Which of 11 films with (10-10) faces has a band gap of 0.58 eV, within 0.06 eV? The band gap is calculated with WC in SIESTA 5.4.2, one candidate at a time.

From earlier calculations, the mean nearest-neighbour distance is known for every candidate:

\begin{tabular}{lrrr}
\hline
candidate & crystal structure & film & mean nearest-neighbour distance (Å) \\
\hline
Ag(10-10) & – & 7 Å, Ag at the surface & 2.844 \\
CdS(10-10) & P6\_3mc & 10.9 Å & 2.475 \\
Zn3CdO4(10-10) & – & 11 Å, Cd at the surface & 1.984 \\
ZnSnF6(10-10) & R-3 & 7.6 Å & 1.956 \\
MgZn3O4(10-10) & – & 11 Å, Mg at the surface & 1.942 \\
MnBi(10-10) & NiAs type & 11.2 Å & 2.800 \\
InAg5(10-10) & – & 7 Å, In at the surface & 2.849 \\
HgS(10-10) & wurtzite & 14.4 Å & 2.515 \\
NiTe(10-10) & NiAs type & 13.8 Å & 2.610 \\
AlAg5(10-10) & – & 7 Å, Al at the surface & 2.740 \\
Cd3TeSe2(10-10) & – & 11 Å, Te at the surface & 2.654 \\
\hline
\end{tabular}

The choice is guided by earlier results for films with (10-10) faces: where the mean nearest-neighbour distance is larger, the band gap is mostly smaller. For InAg5(10-10), the first candidate, the band gap comes out as 0.00 eV. Since the value is too low, HgS(10-10) is tried next for its smaller mean nearest-neighbour distance of 2.515 Å. It gives 0.60 eV. That matches 0.58 eV within the tolerance. The search stops after two runs.